## Search among crystals of space group R3m for a given effective hole mass

Search among 9 crystals of space group R3m for an effective hole mass of 0.40 mₑ, tolerance 0.01 mₑ. Each candidate run separately with LDA in SIESTA. Each candidate already has a calculated band gap. The values are below.

```
candidate    band gap (eV)
ZnCd3Te3Se           0.420
Zn2HgS3              0.785
Mg4CdSe2S3           2.234
Al3In2As3P2          0.875
ScGeBiTe4            0.479
InSbS3               0.589
Sb2TeS2              0.342
Bi3SbTe3S3           0.447
Ga2In3AsP4           0.526
```

Among crystals of space group R3m, earlier results link a larger band gap to a larger effective hole mass in most cases. The choice follows this. ScGeBiTe4 first. Result: 0.17 mₑ. This is below the target, so a crystal with a larger band gap is next: Al3In2As3P2, with 0.875 eV. It gives 0.23 mₑ. Too low a result points to a larger band gap, and Mg4CdSe2S3, at 2.234 eV, is calculated next, yielding 0.57 mₑ. Search stopped. The results so far and the search rule say the wanted crystal should have a band gap between 0.875 eV and 2.234 eV. No untried candidate falls in that range. Closest result: Mg4CdSe2S3, with 0.57 mₑ.